The aim is to identify, among 13 crystals that contain titanium, a crystal whose minimum direct gap is 1.95 eV within 0.10 eV. Calculations with PBE in VASP 6.6.1 are performed on one candidate at a time.

Earlier calculations provide the mean nearest-neighbour distance of each candidate, as listed in the following table.

```
candidate    structure  mean nearest-neighbour distance (Å)
HfTiO4            Pmmm                                2.015
Ca2TiSnO6         Amm2                                2.009
BaSr2Ti3O9        Cmmm                                2.139
TiO2             Fd-3m                                1.819
BaSrZrTiO6        Pmmm                                2.183
HfTi2Ni3Sn3       Imm2                                2.570
ZrTiO4              Pc                                1.924
HfTiO4            R-3m                                2.112
TiO2            P6_422                                1.824
Ti3NiPt2Ge3      I-4m2                                2.529
ZrTi3O8           P3m1                                1.828
Ba2TiPbO6         P4mm                                2.163
Sr2TiPbO6        Fm-3m                                2.168
```

The choice of candidates rests on earlier findings for crystals that contain titanium, according to which their mean nearest-neighbour distances and minimum direct gaps mostly vary in opposite directions.

The initial candidate, Ba2TiPbO6, gives a value of 1.19 eV. This result is too low, so a crystal with a smaller mean nearest-neighbour distance is taken next: Ca2TiSnO6, whose mean nearest-neighbour distance is 2.009 Å. It gives 3.26 eV. A linear estimate based on the last two calculations gives a mean nearest-neighbour distance of approximately 2.106 Å. The search continues with HfTiO4 (R-3m), whose mean nearest-neighbour distance of 2.112 Å is the nearest available, and obtains 1.78 eV. Since the value falls short of the target, the search turns to a crystal with a smaller mean nearest-neighbour distance, namely HfTiO4 (Pmmm) (2.015 Å). The result is 1.87 eV. This crystal is therefore the one sought, and the search concludes.